Biaxial strain in the (10-10) plane and the volume per atom of Ge3C (P3m1)

Calculations with PBEsol in VASP show at which biaxial strain in the (10-10) plane the volume per atom of Ge3C (P3m1) comes to 16.818 Å³, within 0.050 Å³. The calculations can be done at -1.2, 0, +1.2 and +2.4 % only.

The first run, at 0 %, gives 16.972 Å³. A value that is too high calls for a change of setting. Since stretching a crystal usually gives it more volume, the change went toward -1.2 %. This gave 16.698 Å³. The search ends without a match. The settings -1.2 % and 0 % are neighbours, and the target of 16.818 Å³ lies between their results. Neither result is within the tolerance. The closest is -1.2 %, with 16.698 Å³. A straight line between the two results reaches the target at about -0.7 %.